This section looks for the pressure that gives GaP (zinc blende) an elastic constant C12 of 69 GPa, within 1 GPa. All runs use PBEsol in Quantum ESPRESSO. Calculations are available only at 0, 0.5, 1 and 2 GPa.

The search starts at 0 GPa. The result is 60 GPa.

The first run used an extreme setting. Its value was too low. Only settings on one side remain. The next run uses 0.5 GPa. It gives 62 GPa.

A straight line through the last two runs reaches the target at about 2.25 GPa. The nearest available setting is 2 GPa. It gives 69 GPa.

The target of 69 GPa is reached within the tolerance. The search ends after three runs.

For reference, the following table gives every run in the order in which it was made.

| pressure (GPa) | C12 (GPa) |
|---|---|
| 0 | 60 |
| 0.5 | 62 |
| 2 | 69 |